The maximum gap near the Fermi level of AsS2 (P2_1) should come to 1.183 eV, within 0.007 eV. The question is which share of S replaced by Te achieves this. Runs with r2SCAN+D3(BJ) in VASP 6.6.1 are used to find out. The structures used here come from an earlier relaxation with rVV10. The search is limited to 0, 2.08, 3.12 and 6.25 %. Runs cannot be made at any other setting.

A first calculation at 2.08 % gives 1.239 eV. Too high so far. To find the direction, the next run is at 3.12 %. The result is 1.204 eV. The change helped but was not enough. A run further on, at 6.25 %, gives 1.187 eV. That is close enough to 1.183 eV. No further runs are needed.